Task: among 11 films that contain zinc, find one with an ionisation energy of 5.91 eV, within 0.04 eV. Each candidate is calculated in turn with PBEsol+D3(BJ) in GPAW 26.7.0. The geometries used here were relaxed with another method, PBE. We already have the band gap of each candidate from earlier calculations. They are listed below.

```
candidate	crystal structure	film	band gap (eV)
ZnBeSe2(110)	I-42d	3.9 Å	3.299
MgZnSeS(11-20)	P3m1	8.1 Å	2.523
ZnHg2SeS2(11-20)	P3m1	8.3 Å	0.986
Zn2CdS3(100)	I-4m2	5.9 Å	1.974
MgZnF4(100)	P-42_1m	9.5 Å	4.467
HgZnTe2(11-20)	R3m	4.5 Å	1.727
MgZnO2(001)	–	9 Å, Zn at the surface	1.266
ZnO(10-10)	wurtzite	11.4 Å	0.853
ZnSiN2(11-20)	R3m	4.6 Å	1.006
ZnCdTe2(11-20)	R3m	9.0 Å	1.472
Zn2SeS(11-20)	P3m1	5.9 Å	2.351
```

Among films that contain zinc, earlier results link band gap and ionisation energy. A larger band gap mostly means a higher ionisation energy. We pick candidates on that basis.

The first candidate is ZnCdTe2(11-20). Its ionisation energy comes out as 5.34 eV.

The result is below the target. We pick a crystal with a larger band gap. This is Zn2CdS3(100), at 1.974 eV. It gives 5.94 eV.

This is the crystal we were looking for.